Step by step: choosing the thickness of a film with (111) faces for a wanted ionisation energy in Mg2Si (antifluorite)

The task was to find the thickness of a film with (111) faces that brought the ionisation energy of Mg2Si (antifluorite) to 3.455 eV, within 0.007 eV. Each run was a PBEsol calculation done in Quantum ESPRESSO. We could only run calculations at 7.3, 11, 14.6 and 18.3 Å, so we limited the search to these settings.

The first run, at 11 Å, gave 3.372 eV. That was too low. To learn which way the value changed, we ran a second calculation at 7.3 Å, which gave 3.454 eV. This met the target of 3.455 eV within the tolerance, so we stopped.